I used PBE in CP2K to find which of 14 films with (010) faces that contain nitrogen reaches an ionisation energy of 5.69 eV. The tolerance was 0.10 eV, and each run covered one candidate.

The band gap of every candidate is already known from earlier calculations. I have listed them below.

<table>
<tr><th>candidate</th><th>crystal structure</th><th>film</th><th>band gap (eV)</th></tr>
<tr><td>ScAlIn2N4(010)</td><td>–</td><td>9 Å, Al at the surface</td><td>0.70</td></tr>
<tr><td>YScAlInN4(010)</td><td>Cm</td><td>5.3 Å</td><td>0.81</td></tr>
<tr><td>Ga3AlN4(010)</td><td>Cm</td><td>8.0 Å</td><td>1.80</td></tr>
<tr><td>GaAlN2(010)</td><td>Pmc2_1</td><td>11.0 Å</td><td>2.13</td></tr>
<tr><td>AlGa2SbPN(010)</td><td>–</td><td>7 Å, Sb at the surface</td><td>1.51</td></tr>
<tr><td>ZrWN2O2(010)</td><td>Pc</td><td>5.1 Å</td><td>2.24</td></tr>
<tr><td>Ti2N2O(010)</td><td>Cc</td><td>7.7 Å</td><td>1.69</td></tr>
<tr><td>AlGaB2N4(010)</td><td>–</td><td>10 Å, Ga at the surface</td><td>1.58</td></tr>
<tr><td>Si2N2O(010)</td><td>Cmc2_1</td><td>11.1 Å</td><td>3.38</td></tr>
<tr><td>Sc3InN4(010)</td><td>P2_1/m</td><td>8.1 Å</td><td>0.75</td></tr>
<tr><td>SiGeN2O(010)</td><td>Cc</td><td>5.7 Å</td><td>1.93</td></tr>
<tr><td>ScGaIn2N4(010)</td><td>–</td><td>9 Å, Ga at the surface</td><td>0.15</td></tr>
<tr><td>GaInN2(010)</td><td>Pmc2_1</td><td>11.8 Å</td><td>0.48</td></tr>
<tr><td>AlBN2(010)</td><td>–</td><td>10 Å, Al at the surface</td><td>2.12</td></tr>
</table>

Earlier results tell us something about films with (010) faces that contain nitrogen. When the band gap is larger, the ionisation energy is mostly higher too. I relied on that.

AlBN2(010) came first. Its ionisation energy is 5.27 eV. Too low, so I picked ZrWN2O2(010), whose band gap is larger at 2.24 eV. Its result is 7.39 eV. That is too high. So the next candidate has a smaller band gap: GaAlN2(010), at 2.13 eV. It gives 5.73 eV. So this is the crystal that meets 5.69 eV.